**Locating a desired ionisation energy among films that contain zinc**

Here the aim was an ionisation energy of 6.1 eV, within 0.1 eV, among 12 films that contain zinc. Each candidate was calculated in turn at the PBEsol level in GPAW. The crystal structures used here had previously been relaxed with PBE. Earlier calculations provide the band gap for every candidate, as given below.

\begin{tabular}{lrrr}
\hline
candidate & crystal structure & film & band gap (eV) \\
\hline
ZnCdSeS(11-20) & P3m1 & 8.2 Å & 1.7 \\
ZnGeN2(010) & Pna2\_1 & 9.7 Å & 1.5 \\
ZnWO4(001) & P2/c & 10.0 Å & 3.0 \\
ZnCdHgSe3(11-20) & P3m1 & 4.3 Å & 1.9 \\
ZnTe(110) & zinc blende & 6.5 Å & 1.7 \\
Zn4TeS3(10-10) & – & 13 Å, Te at the surface & 0.7 \\
ZnO(10-10) & wurtzite & 8.5 Å & 1.0 \\
ZnCdHgTe3(010) & – & 9 Å, Te at the surface & 1.1 \\
ZnHgBiBr(11-20) & P3m1 & 4.7 Å & 1.3 \\
ZnS(10-10) & – & 13 Å, S at the surface & 2.1 \\
ZnCdO2(11-20) & P3m1 & 6.9 Å & 0.9 \\
ZnSO4(100) & I-4 & 10.0 Å & 4.3 \\
\hline
\end{tabular}

The choice of the next candidate was based on earlier results for films that contain zinc, in which a larger band gap mostly accompanies a higher ionisation energy. The first candidate, ZnWO4(001), gives an ionisation energy of 7.8 eV. With the value above the target, we turned to ZnHgBiBr(11-20), whose band gap is smaller at 1.3 eV, giving 5.0 eV. Next, ZnS(10-10) was chosen for its larger band gap of 2.1 eV, since the previous value was too low. It yields 6.1 eV. The search among crystals stopped here, with the sought crystal identified after three runs.